We require a crystal, from 9 crystals with the half-Heusler structure that contain silicon, whose band gap is 0.910 eV (tolerance 0.050 eV). Each candidate is calculated in turn with Elk 10.4.9 at the PBEsol level. All structures were first relaxed at the PBE level. Known values of mean atomic mass for the candidates are as follows.

| candidate | mean atomic mass (u) |
|---|---|
| VNiSi | 45.9 |
| TiNiSi | 44.9 |
| TiPtSi | 90.3 |
| NiMoSi | 60.9 |
| VCoSi | 46.0 |
| ZrPtSi | 104.8 |
| NbNiSi | 59.9 |
| HfPtSi | 133.9 |
| TaNiSi | 89.2 |

In crystals with the half-Heusler structure that contain silicon, earlier calculations show the band gap tending to be larger when the mean atomic mass is higher. Candidates are chosen with this in mind.

The first calculation, for TiNiSi, yields 0.762 eV.

This is below the target, so a crystal with a higher mean atomic mass was chosen next: NbNiSi, whose mean atomic mass is 59.9 u. It gives 0.000 eV.

Contrary to the rule of thumb, NbNiSi took the value further from the target, which shows that more than the mean atomic mass is involved. Next comes ZrPtSi, chosen for its higher mean atomic mass of 104.8 u because the last result was too low, and it yields 1.331 eV.

The last two results, joined by a straight line, point to a mean atomic mass of about 90.6 u. TiPtSi, with 90.3 u, is the closest remaining candidate and gives 0.879 eV.

This is the crystal sought, and the search ends after four runs.